K4ZnP2 (C222_1): setting the volume per atom by means of biaxial strain in the (001) plane

The aim is to find the biaxial strain in the (001) plane at which the volume per atom of K4ZnP2 (C222_1) reaches 32.309 Å³, within 0.100 Å³. This is determined by calculations with PBEsol in GPAW. Runs can be carried out at 0, +1.5, +3 and +4.5 % only.

The first run, at +1.5 %, gives 31.134 Å³.

At this stage the result is too low. It is known that stretching a crystal usually gives it more volume. The search therefore moves to +3 %, where the calculated value is 31.672 Å³.

From the last two points, a linear estimate puts the target at roughly +4.8 %. Using +4.5 %, the nearest available setting, the calculation gives 32.345 Å³.

This result is within the tolerance, and the search ends after three runs.

The following table records every run described above, in the order of execution.

```
strain (%)  volume per atom (Å³)
1.5                       31.134
3                         31.672
4.5                       32.345
```